### Matching a wanted elastic constant C11 within crystals that contain zinc

Using LAMMPS 22 Jul 2025 with Stillinger-Weber, we calculate the elastic constant C11 of 12 crystals that contain zinc one by one until one comes to 127.08 GPa, within 2.00 GPa. Known values of the volume per atom, from earlier calculations, are as follows:

```
candidate,structure,volume per atom (Å³)
Zn6Te3SeS2,P-4m2,24.681
Zn2CdSe3,P3m1,24.301
ZnCd2S3,P3m1,22.990
Zn2CdHgS4,P3m1,22.237
ZnCd2HgSe2S2,R3m,25.088
ZnHg2Se3,I-4m2,26.225
Zn3Se2S,I-4m2,21.891
ZnCdHgS3,P3m1,23.094
Zn8TeSe3S4,P3m1,22.207
Zn4CdTe5,R3m,29.431
Zn2Cd2TeSe2S,R3m,25.754
Zn4Te3Se,R3m,26.928
```

In earlier results for crystals that contain zinc, the volume per atom and the elastic constant C11 mostly moved in opposite directions, with a larger volume per atom matching a lower elastic constant C11. This informs which candidate comes next. We begin with Zn2CdSe3, which gives 114.40 GPa. The value is short of the target, so we pick ZnCd2S3, whose volume per atom is smaller at 22.990 Å³. The calculation gives 133.48 GPa. A linear estimate from the last two results gives a volume per atom of about 23.430 Å³. The closest remaining candidate is ZnCdHgS3, at 23.094 Å³, which yields 127.54 GPa. That meets the target of 127.08 GPa within the tolerance. The search ends here, after three runs.